Calculations at the PBE level in GPAW were used to locate the biaxial strain in the (010) plane at which AlInB2N4 (Pm) attains a density of 4.20 g/cm³, to within 0.01 g/cm³. Runs can be carried out only at 0, +1, +2 and +3 %, with no intermediate settings.

Starting at 0 %, we obtain 4.35 g/cm³.

It is known that stretching a crystal usually lowers its density. As the value reached so far is too high, the search moves to the side this points to, where +2 % gives 4.20 g/cm³. This agrees with the target of 4.20 g/cm³ within the tolerance, and the search therefore ends here.